**Finding a crystal with a given defect formation energy among oxygen vacancies in crystals that contain oxygen**

The question was which of 12 oxygen vacancies in crystals that contain oxygen reaches a defect formation energy of 6.9 eV within 0.2 eV, and we answered it by calculating one candidate at a time with PBEsol in the unnamed code.

The table below lists the maximum shift of a host atom of each candidate, as known from earlier calculations.

```
candidate   crystal structure                                               defect  max. shift of a host atom (Å)
SrSc2O4                  Cmcm           O vacancy (next to 4 Sc), cell of 41 atoms                            0.1
Na2SeO4                  Fddd                          O vacancy, cell of 27 atoms                            0.3
Ba2ZrTiO6               Fm-3m                          O vacancy, cell of 29 atoms                            0.1
ZrHf3O8                  Amm2            O vacancy (site 5 of 6), cell of 23 atoms                            0.1
V2CuO6                    P-1            O vacancy (site 3 of 3), cell of 35 atoms                            0.6
Sc3InO                  Pm-3m                          O vacancy, cell of 34 atoms                            0.0
LiTi2O4                spinel                          O vacancy, cell of 27 atoms                            0.1
Sr2LaRuO6                 R-3                          O vacancy, cell of 29 atoms                            1.2
In2O3                    Pbcn            O vacancy (site 1 of 2), cell of 39 atoms                            0.1
Si3Sn9O16                C222            O vacancy (site 5 of 6), cell of 27 atoms                            0.4
HfTi3O8                    Cm            O vacancy (site 1 of 8), cell of 35 atoms                            0.4
Al2Ga2GeO8               C2/m  O vacancy (next to 1 Al and 2 Ga), cell of 38 atoms                            0.2
```

For oxygen vacancies in crystals that contain oxygen, earlier results show a lower defect formation energy mostly where the maximum shift of a host atom is larger, so this trend guides the search.

A first calculation for the O vacancy in ZrHf3O8 yields a defect formation energy of 6.2 eV. This is too low, so we turned to a crystal with a smaller maximum shift of a host atom: the O vacancy in Sc3InO, whose maximum shift of a host atom is 0.0 Å, gives 6.8 eV. This lies within the tolerance around the target of 6.9 eV, so this crystal is the one sought, found after two runs.